The question is which of 12 crystals of space group Fm-3m has a mean nearest-neighbour distance of 3.026 Å, within 0.040 Å. We calculate the mean nearest-neighbour distance for one candidate at a time, with PBE in GPAW. Each candidate is listed below with its mean atomic mass, which is known in advance.

| candidate | mean atomic mass (u) |
|---|---|
| Sr2RuSnO6 | 49.10 |
| TaFePb2O6 | 74.72 |
| Sr2TiNbO6 | 41.20 |
| SrCaTi2O6 | 31.94 |
| Sc7ZrN8 | 32.37 |
| Cs2ScInBr6 | 90.50 |
| K2TaCl6 | 52.43 |
| Fe3Sn | 71.56 |
| Cs2ReCl6 | 73.86 |
| Sr3Cd | 93.82 |
| Cs3PBr6 | 90.91 |
| Na2ZnHgH6 | 31.80 |

The choice is guided by earlier results for crystals of space group Fm-3m. In those, crystals with a higher mean atomic mass mostly show a larger mean nearest-neighbour distance.

Run 1: K2TaCl6, which gives 2.668 Å. The value falls short of the target. A candidate with a higher mean atomic mass is Fe3Sn (71.56 u), and its result is 2.609 Å. Fe3Sn does not follow the rule of thumb: its result lies further from the target. This shows that the mean atomic mass is not all that matters. The search continues. We are below the target and go to a higher mean atomic mass: the calculation for Cs3PBr6, with a mean atomic mass of 90.91 u, yields 3.007 Å. This value matches the target of 3.026 Å, so the crystal is the one sought, and we stop here.